### Screening crystals that contain sulfur for Debye temperature

The aim is a crystal among 9 crystals that contain sulfur whose Debye temperature is 408 K, within 9 K. The Debye temperature is obtained with MACE-MPA-0 in MACE 0.3.16 for one candidate after another. The mean atomic mass is already known for each candidate:

```
candidate           mean atomic mass (u)
Zn4Cd2Te2SeS3 (Cm)                  76.4
ZrHf3Te2S2O4 (P1)                   84.2
ZnHg3Se2S2 (Cm)                    111.2
ScCuSO (Pmm2)                       39.1
GaInS3 (R32)                        56.1
Zr2Hf4CS5 (Cm)                      89.1
Zn2Pb3SeS4 (R3m)                    96.0
Sc2Ni3S2 (R-3m)                     47.2
Zn6Se5S (C2/m)                      68.3
```

Earlier data on crystals that contain sulfur show that the Debye temperature is mostly lower where the mean atomic mass is higher. This holds for crystals that contain sulfur and directs the search.

The search starts with Zn4Cd2Te2SeS3, which gives 218 K.

This is too low, so a crystal with a lower mean atomic mass is next: Sc2Ni3S2, at 47.2 u. It gives 388 K.

The last two results, joined by a straight line, point to a mean atomic mass of about 43.8 u. ScCuSO, at 39.1 u, is the closest left and gives 440 K.

Over three runs, no crystal with the wanted mean atomic mass was found. The rule guiding the search, together with the results, puts this value between 39.1 u and 47.2 u. None of the untried candidates lies in that interval. Sc2Ni3S2 came closest, at 388 K.